A crystal with a Debye temperature of 471.3 K within 10.0 K is sought among 14 crystals of four elements. The calculations, performed one candidate at a time, employ MACE-MPA-0 in MACE 0.3.16. Previously calculated values of the mean nearest-neighbour distance are available for all candidates and are reported in the table that follows.

```
candidate    structure  mean nearest-neighbour distance (Å)
CsPbBrCl2       P4/mmm                               3.1378
Ba4Sn5PbO15     P4/mmm                               2.2538
TaAg2SbO6          R-3                               2.1001
Nb2WCN2           P3m1                               2.1977
ZrTa2NbN4         P2/m                               2.2171
Ga2In2Sb3As       Amm2                               2.6585
NaLiMn2O4         P2/m                               2.0494
Ba3ZrSn2O9       P-3m1                               2.2654
Sc2TaNbO8         Pnc2                               1.9810
Zr3NbW2N6           Cm                               2.2162
Mn2FePd4Pt        Pmm2                               2.6929
AlGa3In2Sb6       P31m                               2.7067
LiCuIr2O6           R3                               1.9188
ScFe2BiO6           R3                               2.0495
```

As earlier results for crystals of four elements show, candidates whose mean nearest-neighbour distance is larger usually have a Debye temperature that is lower. The search is steered by this trend. The initial candidate, Mn2FePd4Pt, returns a Debye temperature of 329.3 K. The value lies below the target. The next candidate, Ba3ZrSn2O9, has a smaller mean nearest-neighbour distance of 2.2654 Å and gives 475.8 K. This identifies the crystal sought, and no further candidates need to be examined.